The aim of this part of the work was to locate the biaxial strain in the (001) plane for which the in-plane stress of CdTe (zinc blende) equals -0.80 GPa within a tolerance of 0.08 GPa. The calculations were carried out with PBEsol in Quantum ESPRESSO. Since runs are possible only at -2, -1, +1 and +2 %, the answer is restricted to these values.

At -1 %, the initial run gives -0.42 GPa.

It is known that more stretching needs more tensile stress. As the current result was too high, this pointed to -2 % as the next setting, and the run there gave -0.85 GPa. This value lies within the tolerance, so the search was complete after two runs.